# Candidates among crystals of space group I4_1/amd for a chosen transverse speed of sound

The aim is to find which of 11 crystals of space group I4_1/amd has a transverse speed of sound of 2.94 km/s, to within 0.07 km/s. The transverse speed of sound is calculated for one candidate at a time with PBE in the unnamed code.

The candidates are listed below with their mean atomic mass, which is already known.

| candidate | mean atomic mass (u) |
|---|---|
| SrWO4 | 55.9 |
| CaMnSe2 | 63.2 |
| TiTaN2 | 64.2 |
| ZrO2 | 41.1 |
| HfSiO4 | 45.1 |
| WPbO4 | 75.8 |
| TiO2 | 26.6 |
| HfO2 | 70.2 |
| CaWO4 | 48.0 |
| CaMnS2 | 39.8 |
| SnO2 | 50.2 |

Candidates are picked using a trend seen in earlier results for crystals of space group I4_1/amd, where a higher mean atomic mass mostly goes with a lower transverse speed of sound. The search starts with CaMnSe2, which gives 2.57 km/s. As the result is too low, the search moves to a lower mean atomic mass, choosing SrWO4 (55.9 u). This gives 2.04 km/s. Contrary to the rule of thumb, SrWO4 takes the value further from the target. Evidently the mean atomic mass is not the only factor. As the result is too low, the search moves to a lower mean atomic mass, choosing ZrO2 (41.1 u). This gives 2.92 km/s. This is the crystal being sought, so the search ends here.